Out of 11 crystals of space group I-42m that contain selenium, the goal is one with a volume per atom of 25.08 Å³, within 0.20 Å³. Candidates are calculated one after another with PBEsol in Quantum ESPRESSO 7.5.

The table below gives the known mean atomic mass of each candidate.

| candidate | mean atomic mass (u) |
|---|---|
| Cu3AsSe4 | 72.68 |
| Cu2AgPSe4 | 72.73 |
| CoCu2SnSe4 | 77.58 |
| Hg4Te3Se | 158.02 |
| Cu2HgSiSe4 | 83.96 |
| CdCu2SnSe4 | 84.26 |
| CdCu2GeSe4 | 78.50 |
| HfCoCu2Se4 | 85.05 |
| AlCd2AgSe4 | 84.44 |
| Li2AgPSe4 | 58.58 |
| MgAu2GeSe4 | 100.84 |

Among crystals of space group I-42m that contain selenium, a higher mean atomic mass has mostly gone together with a larger volume per atom in earlier results, and we can use that to pick candidates. The calculation for HfCoCu2Se4, the first candidate, gives 21.61 Å³. To bring the value up, the next candidate needs a higher mean atomic mass. That is MgAu2GeSe4, with 100.84 u, which gives 25.12 Å³. So this crystal is the one, found after two runs.